The question is at which pressure the mean nearest-neighbour distance of In2Co (Fddd) reaches 2.58 Å, within 0.01 Å. Calculations with HSE06 in the unnamed code answer it. Runs are possible only at the following settings: 0, 2.5, 5, 7.5 and 10 GPa.

Run 1: 7.5 GPa. Result: 2.60 Å. Status: the value is too high. Known relation: pressure usually brings the atoms closer together. Next setting: 10 GPa. Result: 2.58 Å. This lies within the tolerance. The search ends after two runs.